The band gap of GeSe2 (I-42d) is to be brought to 1.67 eV, with a tolerance of 0.01 eV, by varying the strain along [100] under uniaxial stress. All values are obtained from r2SCAN calculations in GPAW 26.7.0. Before the values were computed, the structures were relaxed with PBEsol. Calculations can be carried out at the following settings only: -2.4, -1.6, -0.8 and 0 %.

A starting value of 1.71 eV is obtained at 0 %. At the first setting, which lies at one end of those available, the value is too high. It follows that the next candidate is -0.8 %. This run gives 1.67 eV. Since this lies within the tolerance, no further run is needed.